Looking for the right band gap among crystals of space group Cmc2_1

We're looking among 11 crystals of space group Cmc2_1 for one with a band gap of 7.319 eV, to within 0.200 eV. We work through them one by one, using HSE06@PBE in GPAW 26.7.0. The geometries come from an earlier relaxation with PBEsol. For guidance, this is the known mean atomic mass of each candidate:

```
candidate  mean atomic mass (u)
BaCa2As2                  73.47
Sr2YInSe5                 85.98
Ba2YInSe5                 97.03
La2SeSO2                  70.14
Si2N2O                    20.04
TaAlO4                    45.32
Li2PNO2                   15.14
RbYCdAs2                  87.33
AlGa2N3                   34.74
CsRbS3                    62.91
Ca2YInSe5                 75.42
```

Looking at earlier results for crystals of space group Cmc2_1, we see that a higher mean atomic mass usually comes with a smaller band gap. That tells us where to look.

We start with Si2N2O, and its band gap comes out at 6.511 eV. Since the result is below the target, we pick Li2PNO2 with its lower mean atomic mass of 15.14 u. That gives 7.446 eV. This one meets the target of 7.319 eV within the tolerance, which makes it the crystal we were after.